Required biaxial strain in the (001) plane for a given band gap of CaC2 (I4/mmm)

I want to know at what biaxial strain in the (001) plane the band gap of CaC2 (I4/mmm) comes to 1.320 eV, within 0.030 eV, and I determine this from AM05 calculations run in Quantum ESPRESSO. For this check, calculations are possible at 0, +1.5, +3 and +4.5 % only, and I cannot add intermediate settings.

My first setting was +1.5 %, which gives 1.231 eV. This is below the target, but one run alone does not show the trend. The second run, at +3 %, gives 1.369 eV. The search ends without a match. Between the neighbouring settings +1.5 % and +3 % the result crosses 1.320 eV, but neither run is within tolerance. I record +3 % as the closest, with 1.369 eV, and estimate by straight-line interpolation that 1.320 eV would be reached at about +2.5 %.